For ScIn3O6 (R3), we look for the biaxial strain in the (0001) plane that gives a mean nearest-neighbour distance of 2.1175 Å within 0.0010 Å. Each run is a calculation with PBE in VASP. Each run must use one of the following settings: -3, -2, -1 and 0 %.

The run at 0 % serves as a starting point and gives 2.1273 Å. Because the current value is too high and stretching a crystal usually moves its atoms apart, the setting is moved accordingly. The run at -1 % gives 2.1170 Å. Since this is within the tolerance, the search is complete.